### Search for a given basal-plane product of resistivity and mean free path among crystals that contain palladium

For 13 crystals that contain palladium, the basal-plane product of resistivity and mean free path is calculated successively with PBEsol in VASP until one is found with a value of 14.031 ×10⁻¹⁶ Ω m², within 0.600 ×10⁻¹⁶ Ω m². For each candidate the Fermi velocity is known from prior calculations, as set out below.

| candidate | structure | mean Fermi velocity (×10⁵ m/s) |
|---|---|---|
| InAuPdSb | P3m1 | 8.452 |
| Pd2SiGe | P4/mmm | 6.631 |
| InCuPd2 | I4/mmm | 10.222 |
| TaPd | P4/nmm | 4.489 |
| Fe2PdPt | I4/mmm | 4.476 |
| In2Pd | P4/mmm | 9.767 |
| Ti2Pd | I4/mmm | 4.240 |
| PdRu | P4/mmm | 4.104 |
| VPd3 | I4/mmm | 2.912 |
| Li2Pd | P6/mmm | 8.368 |
| InCuPd2 | P4/mmm | 6.468 |
| AuPd3 | I4/mmm | 2.516 |
| Pd3Pt | I4/mmm | 2.695 |

For crystals that contain palladium, the Fermi velocity and the basal-plane product of resistivity and mean free path have been found to rise together in most cases, which informs the selection of the next candidate. Starting with PdRu, the calculated basal-plane product of resistivity and mean free path amounts to 4.539 ×10⁻¹⁶ Ω m². This result is too low, so a crystal with a higher Fermi velocity is taken next: InAuPdSb, whose Fermi velocity is 8.452 ×10⁵ m/s. It gives 12.213 ×10⁻¹⁶ Ω m². According to a straight line through the two most recent results, the target corresponds to a Fermi velocity of about 9.482 ×10⁵ m/s. The candidate closest to this value is In2Pd, with 9.767 ×10⁵ m/s, and it produces 10.879 ×10⁻¹⁶ Ω m². Against the expectation from the rule of thumb, In2Pd gives a value further from the target. The Fermi velocity is therefore not the sole factor, and the search proceeds. Since the value falls short of the target, the search turns to a crystal with a higher Fermi velocity, namely InCuPd2 (I4/mmm) (10.222 ×10⁵ m/s). The result is 14.209 ×10⁻¹⁶ Ω m². The value lies within the tolerance of the target, and the crystal sought has been identified after four runs.